ZnS (wurtzite), mean nearest-neighbour distance. Want 2.339 Å, within 0.002 Å. Will scan biaxial strain in the (11-20) plane. PBEsol calculations in VASP. We can compute at -3, -1.5, 0, +1.5 and +3 % and at no other settings.

At 0 % the value is 2.320 Å. The result is too low. From physics, stretching a crystal usually moves its atoms apart. So the search goes to +1.5 %. It gives 2.330 Å. From a straight line through the last two results: about +2.8 %. Nearest setting, +3 %, gives 2.340 Å. The result is within the tolerance. The search is finished after three runs.